## Finding the volume per atom that gives Au (fcc) the wanted pressure

Goal: find the volume per atom at which Au (fcc) has a pressure of 22.7 GPa, give or take 0.8 GPa. Method: HSE06 in the unnamed code. The runs are limited to the following settings: 15.844, 16.181, 16.518, 16.855 and 17.024 Å³.

First run at 17.024 Å³: 6.1 GPa. A smaller volume means a higher pressure. Given that the value is too low, 16.518 Å³ is the sensible next setting, and it gives 12.5 GPa. The last two runs, joined by a straight line, hit the target at roughly 15.71 Å³. 15.844 Å³ is the nearest setting I can use, and it gives 22.6 GPa. Close enough to the target of 22.7 GPa. Done after three runs.